## Screening of crystals that contain germanium for a given effective electron mass

The search covers 13 crystals that contain germanium. Effective electron mass is calculated successively with PW91 in SIESTA until a value within 0.010 mₑ of 0.162 mₑ is found. Before the property calculations, each structure was relaxed with PBEsol. The table lists the band gap of every candidate, taken from earlier calculations.

<table>
<tr><th>candidate</th><th>structure</th><th>band gap (eV)</th></tr>
<tr><td>SiGe2SnO8</td><td>Imm2</td><td>1.564</td></tr>
<tr><td>SiGe3Sn2N8</td><td>Cm</td><td>1.118</td></tr>
<tr><td>SiGe3O8</td><td>P2/m</td><td>1.877</td></tr>
<tr><td>Si4GeC5</td><td>R3m</td><td>1.953</td></tr>
<tr><td>ZrSi2GeO8</td><td>C2</td><td>4.440</td></tr>
<tr><td>SiGe</td><td>Imm2</td><td>0.467</td></tr>
<tr><td>HfSiGeO6</td><td>P1</td><td>4.516</td></tr>
<tr><td>In2SiGeO7</td><td>Cm</td><td>2.463</td></tr>
<tr><td>HfGeO4</td><td>P-42_1m</td><td>2.437</td></tr>
<tr><td>Si2Ge3SnN8</td><td>Pm</td><td>2.184</td></tr>
<tr><td>AlAgGe2O6</td><td>R-3</td><td>1.937</td></tr>
<tr><td>Hf2SiGeO8</td><td>Pm</td><td>2.472</td></tr>
<tr><td>ScAgGe2O6</td><td>R-3</td><td>1.849</td></tr>
</table>

For crystals that contain germanium, earlier results indicate that the effective electron mass is mostly larger where the band gap is larger. Candidates are selected accordingly.

The first candidate is Si4GeC5. Its effective electron mass is 0.379 mₑ.

Since the value is above the target, SiGe3Sn2N8 is chosen for its smaller band gap (1.118 eV). Result: 0.167 mₑ.

Search complete: this crystal meets 0.162 mₑ.